Finding a set formation energy among crystals that contain aluminium

Target: a formation energy of −0.129 eV/atom, within 0.030 eV/atom. Candidates: 13 crystals that contain aluminium. Each is calculated in turn with PET-OMAD-S in UPET.

Candidates and their known mean atomic mass:

\begin{tabular}{lrr}
\hline
candidate & structure & mean atomic mass (u) \\
\hline
YAlGa2N4 & P2/m & 38.92 \\
TaNbAl6 & P4/mmm & 54.47 \\
Al6Cu3Ir & P3m1 & 54.48 \\
Al4Bi2SbAs & P-42m & 90.32 \\
AlGa3P4 & Amm2 & 45.01 \\
MgAl4GeN6 & Cm & 24.08 \\
GaAlSb2 & R3m & 85.06 \\
GaAlAs2 & Pm & 61.64 \\
Al3GaSb2AsP & Pm & 62.51 \\
AlW2C & R-3m & 101.67 \\
AlSbPN & R3m & 48.43 \\
Al2In2SbAs2N & Pmm2 & 71.15 \\
Al3As2P & Cc & 43.63 \\
\hline
\end{tabular}

Trend for crystals that contain aluminium: higher mean atomic mass, mostly higher formation energy. Used to guide the search.

Run 1 is AlW2C. Its formation energy comes out as 0.014 eV/atom. Above the target. A lower mean atomic mass is needed, so Al4Bi2SbAs comes next, with 90.32 u. Its result is −0.048 eV/atom. By a straight line through the two latest results, the target lies near a mean atomic mass of 75.49 u. Al2In2SbAs2N is closest among the rest, at 71.15 u, and gives −0.147 eV/atom. This is the one that was looked for, with the target of −0.129 eV/atom met.